**Target strain normal to the plane of ZrN (NiAs type) and the biaxial strain in the (0001) plane that yields it**

The aim is to find the biaxial strain in the (0001) plane that brings the strain normal to the plane of ZrN (NiAs type) to 1.7 %, within 0.1 %. We answer this with PBEsol in GPAW. The available settings are limited to -3, -1.5, +1.5 and +3 %.

A first run at +3 % gives a value of −1.2 %. The current value is too low. Since a crystal that is stretched in a plane usually gets thinner across it, the next run uses −1.5 % and gives 0.8 %.

A linear estimate from the last two runs places the target near −3.5 %. We run the closest available setting, −3 %, and obtain 1.7 %. This satisfies the tolerance, and the search concludes.